The question for PtS (P4_2/mmc) is at which strain along [001] under uniaxial stress its band gap reaches 0.406 eV, within 0.006 eV. We are answering it with PBE calculations in VASP 6.6.1. The available settings are -2.25, -1.5, -0.75 and 0 %, and nothing in between can be run.

At 0 %, the starting point, the result is 0.359 eV. A value that is too low from the very end of the range narrows things down to one side. Our next run therefore used -1.5 %, and it returned 0.443 eV.

A straight line through the last two runs reaches the target at about -0.84 %. The nearest setting we can use is -0.75 %, which gives 0.402 eV. We are now within the tolerance of the target, so no further runs are needed. In total the search took three runs.